Goal: a minimum direct gap of 2.237 eV (tolerance 0.010 eV) for Li8PtO6 (R-3), by adjusting the pressure. Method: PBEsol in VASP 6.6.1. Calculations can be carried out at 0, 2.5, 5 and 10 GPa and at no other setting.

The first run, at 10 GPa, gave 2.393 eV. I started at the end of the available range and got a value that was too high. That leaves only the settings on one side, and I continued with 5 GPa, which gave 2.295 eV. The linear estimate from the two latest runs is 2.0 GPa. Taking the nearest setting, 2.5 GPa, I obtained 2.241 eV. The result lies within the tolerance of the target, so no further runs are needed.

The table below lists all runs described above in the order in which I made them.

| pressure (GPa) | minimum direct gap (eV) |
|---|---|
| 10 | 2.393 |
| 5 | 2.295 |
| 2.5 | 2.241 |